# A search over films that contain gallium for a given ionisation energy

The task is to find, among 10 films that contain gallium, a crystal with an ionisation energy of 4.94 eV, within 0.03 eV. Candidates are calculated one after another with PBE in VASP. Earlier calculations give the band gap for each candidate, as shown below.

| candidate | crystal structure | film | band gap (eV) |
|---|---|---|---|
| Ga2AsP(100) | Pmn2_1 | 4.0 Å | 1.9 |
| Al3Ga2SbAs4(11-20) | R3m | 6.2 Å | 0.3 |
| Ga2SbAs(11-20) | P3m1 | 8.4 Å | 1.1 |
| GaIn2Sb3(100) | I-4m2 | 4.6 Å | 0.7 |
| GaInN2(010) | Pmc2_1 | 11.8 Å | 0.5 |
| GaAlP2(11-20) | P3m1 | 11.7 Å | 1.5 |
| GaAlSb2(11-20) | R3m | 4.4 Å | 1.2 |
| Al4GaAs2P3(100) | Imm2 | 5.9 Å | 0.4 |
| Li3Al2GaO6(10-10) | P31m | 9.3 Å | 2.0 |
| Al3Ga2Sb2As3(010) | Cm | 4.2 Å | 1.6 |

The choice is guided by earlier results for films that contain gallium, which show that those with a larger band gap mostly have a higher ionisation energy. The calculation for Ga2AsP(100), the first candidate, yields 5.63 eV. Since the value lies above the target, GaIn2Sb3(100) follows, with its smaller band gap of 0.7 eV. It yields 4.76 eV. From the last two results, a linear estimate places the target near a band gap of 0.9 eV. Ga2SbAs(11-20), with 1.1 eV, is the nearest candidate left and gives 4.93 eV. This agrees with the target of 4.94 eV within the tolerance, which identifies the crystal sought after three runs.